# Screening crystals that contain gallium by Young's modulus

The aim is to find, among 8 crystals that contain gallium, one whose Young's modulus comes to 119.4 GPa, within 6.0 GPa. I ran PBE in CP2K for one candidate at a time. Each candidate's volume per atom is known from earlier calculations and is given in the following table.

| candidate | structure | volume per atom (Å³) |
|---|---|---|
| GaPO4 | I-4 | 15.5 |
| AlGa3P4 | P-43m | 21.0 |
| TiGa3N4 | Pm-3m | 10.0 |
| AlGaIn2Sb4 | Cm | 33.4 |
| VGaC2 | R3m | 12.2 |
| LiGaS2 | R-3m | 16.9 |
| AlGaInN3 | Imm2 | 12.8 |
| GaInCu2O4 | P-3m1 | 13.0 |

In my earlier results for crystals that contain gallium, those with a larger volume per atom mostly have a lower Young's modulus. I used this to guide the choice, but only within crystals that contain gallium.

I calculated TiGa3N4 first. The result was 267.4 GPa. To bring the value down, I turned to a crystal with a larger volume per atom. That was AlGa3P4, at 21.0 Å³, which gave 119.8 GPa. With this result within the tolerance, the search is over after two runs, and this is the crystal I was after.